Nb2Cd3P4 (P-43m): finding the right share of P replaced by Sb for a target mean nearest-neighbour distance

Looking for the share of P replaced by Sb that puts the mean nearest-neighbour distance of Nb2Cd3P4 (P-43m) at 2.544 Å to within 0.006 Å, using r2SCAN calculations in VASP. The available settings are limited to 0, 25, 50, 75 and 100 %, and the answer must be sought among these.

The first run, at 75 %, gives 2.559 Å. Too high so far. To see which direction helps, a second run at 25 %: 2.514 Å. The linear estimate says about 58 %. We ran the nearest available setting, 50 %, and got 2.545 Å. That matches 2.544 Å within the tolerance. Search finished.